## Which pressure brings CdCu2SnSe4 (I-42m) to the wanted mean nearest-neighbour distance?

This report tracks a search: we vary the pressure for CdCu2SnSe4 (I-42m) until its mean nearest-neighbour distance reaches 2.4526 Å within 0.0020 Å, calculating with PBEsol in GPAW 26.7.0. We restrict the search to 0, 1, 2 and 4 GPa, since the setup allows runs at these settings only.

The first run, at 2 GPa, gives 2.4267 Å.

The current value is too low, and pressure usually brings the atoms closer together. The next run therefore uses 1 GPa and returns 2.4386 Å.

Drawing a straight line through the last two results, we expect the target at about −0.2 GPa. The closest setting we can use is 0 GPa, which gives 2.4514 Å.

This lies within the tolerance, and the search closes after three runs.